Using WC in SIESTA 5.4.2, we calculate the density of 10 crystals of space group R3c one at a time until one comes to 8.5 g/cm³, within 0.2 g/cm³. For every candidate we already know the mean atomic mass, given in the following table.

| candidate | mean atomic mass (u) |
|---|---|
| AlInS3 | 48 |
| ZnSiS3 | 38 |
| ScBiO3 | 60 |
| Ag3PO3 | 58 |
| GaInO3 | 47 |
| LiNbO3 | 30 |
| MnRuO3 | 41 |
| AlBiO3 | 57 |
| BiFeO3 | 63 |
| RuBiO3 | 72 |

Among crystals of space group R3c, a higher mean atomic mass has mostly gone together with a higher density in earlier results. This helps us decide which candidate to try.

The first candidate is LiNbO3, and its density comes out as 4.6 g/cm³.

The result is below the target, so we pick a crystal with a higher mean atomic mass. AlBiO3, at 57 u, gives 8.6 g/cm³.

So this is the crystal in question, and no further candidates need to be checked.